Which biaxial strain in the (0001) plane gives Cu (hcp) a density of 8.68 g/cm³? A deviation of up to 0.03 g/cm³ is accepted. The density is calculated with r2SCAN in VASP 6.6.1. The available settings are 0, +1.5, +3 and +4.5 %. No others can be computed.

We start at 0 % and get 9.18 g/cm³. Current value: too high. Because stretching a crystal usually lowers its density, we move to +3 %. Result: 8.84 g/cm³. The linear estimate from the last two runs is about +4.4 %. We take +4.5 %, the nearest available, and obtain 8.68 g/cm³. The target is 8.68 g/cm³, and this result lies within the tolerance. We stop here.